The aim is to find the strain along [100] under uniaxial stress at which the density of Ta2Nb2AsP3 (Pmm2) reaches 9.41 g/cm³, within 0.01 g/cm³. Calculations with PBEsol in GPAW answer this. The calculations are available only at the following settings: -2.4, -1.2, 0, +1.2 and +2.4 %.

The search begins at 0 %, which gives 9.34 g/cm³.

It is known that stretching a crystal usually lowers its density. With the current value too low, this fixes the side on which the next setting lies. The run at -2.4 % gave 9.41 g/cm³. This result lies within the tolerance, so the search ends here.